This section searches 10 crystals that contain nitrogen for one whose elastic constant C33 equals 586.8 GPa, allowing a deviation of 20.0 GPa. Each candidate is calculated separately in UPET 0.3.1 with PET-OMat-S. Values of the formation energy, obtained in earlier calculations, are available for all candidates and are given below.

```
candidate             formation energy (eV/atom)
TiTlCuN2 (P-4m2)                          -0.322
TiNb2MoN4 (P3m1)                          -1.016
TiTa2N3 (P-6)                             -1.312
GaB2SbN2 (P3m1)                            0.322
Al4PN3 (R3m)                              -1.010
Sc3Al3In5BN12 (P31m)                      -0.717
NbMo2CN2 (P3m1)                           -0.533
V2GaNiN (P4/mmm)                          -0.522
Zr2HfW3N6 (P-6)                           -1.066
TiCrWN3 (P3m1)                            -0.713
```

For crystals that contain nitrogen, previous results suggest that the formation energy and the elastic constant C33 tend to move in opposite directions: those with a higher formation energy mostly have a lower elastic constant C33. This serves as a guide in the present search.

Starting with Sc3Al3In5BN12, the calculated elastic constant C33 is 237.8 GPa.

This value is too low, so a crystal with a lower formation energy is considered next: TiTa2N3, whose formation energy is -1.312 eV/atom. It gives 581.5 GPa.

With this result, the crystal sought has been found, the target of 586.8 GPa having been met after two runs.